Which of 14 crystals that contain magnesium has a band gap of 1.234 eV, to within 0.200 eV? The band gap is obtained candidate by candidate from r2SCAN+D3(BJ) calculations in the unnamed code.

Earlier calculations give the mean nearest-neighbour distance of each candidate, as listed in the following table.

<table>
<tr><th>candidate</th><th>structure</th><th>mean nearest-neighbour distance (Å)</th></tr>
<tr><td>MgZnHgTe3</td><td>Imm2</td><td>2.719</td></tr>
<tr><td>MgCuBi</td><td>half-Heusler</td><td>2.732</td></tr>
<tr><td>MgSi2GeO7</td><td>C2</td><td>1.675</td></tr>
<tr><td>MgAsSe3</td><td>R-3</td><td>2.398</td></tr>
<tr><td>MgTiO3</td><td>R3c</td><td>1.885</td></tr>
<tr><td>MgCdH4O4</td><td>C2/m</td><td>1.205</td></tr>
<tr><td>MgZnO2</td><td>C2/m</td><td>2.099</td></tr>
<tr><td>MgSnO2</td><td>P4mm</td><td>2.036</td></tr>
<tr><td>Mg3As2</td><td>Pn-3m</td><td>2.652</td></tr>
<tr><td>Mg2SiSnO6</td><td>R3</td><td>1.872</td></tr>
<tr><td>MgSb2O6</td><td>C2/m</td><td>1.928</td></tr>
<tr><td>MgZnCd2TeSe3</td><td>P1</td><td>2.536</td></tr>
<tr><td>MgZnO2</td><td>Pmc2_1</td><td>1.957</td></tr>
<tr><td>KMgF3</td><td>cubic perovskite</td><td>2.146</td></tr>
</table>

Among crystals that contain magnesium, a larger mean nearest-neighbour distance has in earlier results mostly gone together with a smaller band gap, and the selection follows this relation.

Calculated first, MgZnCd2TeSe3 has a band gap of 1.666 eV. A result above the target calls for a crystal with a larger mean nearest-neighbour distance. The next candidate, Mg3As2 (2.652 Å), gives 1.278 eV. The result matches the target of 1.234 eV within the tolerance, so this is the crystal that was looked for.